## Search over biaxial strain in the (0001) plane for a chosen net spin moment per atom of TiFe2 (P6_3/mmc)

This section looks for the biaxial strain in the (0001) plane that gives TiFe2 (P6_3/mmc) a net spin moment per atom of 0.326 μB, within 0.004 μB. All runs use AM05 in VASP 6.6.1. The structures used here come from an earlier relaxation with PBEsol. Calculations are available only at -4.5, -3, -1.5 and 0 %.

The starting point is 0 %. There the value is 0.364 μB. The first run used an extreme setting. Its value was too high. Only settings on one side remain. The next run uses -1.5 %. It gives 0.325 μB. The tolerance is met. The search took two runs in total.